The aim was to find the strain along [0001] under uniaxial stress at which the volume per atom of InP (wurtzite) came to 25.87 Å³, within 0.02 Å³. The runs used PET-MAD-S 1.6 in UPET 0.3.1. Only a fixed set of settings was available for the simulations: -1, 0, +1 and +2 %.

A first calculation at +2 % yielded 26.03 Å³. The value so far was too high. Since stretching a crystal usually gives it more volume, the next run used 0 %, which gave 25.73 Å³.

The last two runs, joined by a straight line, pointed to roughly +0.9 %. At +1 %, the closest setting on offer, the result was 25.88 Å³. That settled it. The result lay within the tolerance, and three runs had been enough.